Screening crystals of space group Pmmm for a wanted longitudinal speed of sound

Target: a longitudinal speed of sound of 6.85 km/s, within 0.06 km/s, for one of 9 crystals of space group Pmmm. Calculations are done one at a time with PET-OMat-S in UPET 0.3.1.

Each candidate already has a calculated volume per atom. These are:

| candidate | volume per atom (Å³) |
|---|---|
| NbCoNiRu | 13.18 |
| Mn2NiPt | 13.65 |
| InNi3 | 13.08 |
| HfTaSi2 | 16.67 |
| Hf2TiNbO8 | 12.14 |
| NiPtMo2 | 14.36 |
| Co2CuPt | 12.47 |
| Hf2TiTaSi4 | 16.52 |
| Co2PdPt | 13.37 |

Among crystals of space group Pmmm, a larger volume per atom mostly goes with a lower longitudinal speed of sound, according to earlier results. The choice follows this. Run 1 is Mn2NiPt. Result: 4.39 km/s. The result is below target. Next comes Hf2TiNbO8, whose volume per atom is smaller at 12.14 Å³, and it gives 6.85 km/s. It meets the target of 6.85 km/s. This is the crystal sought.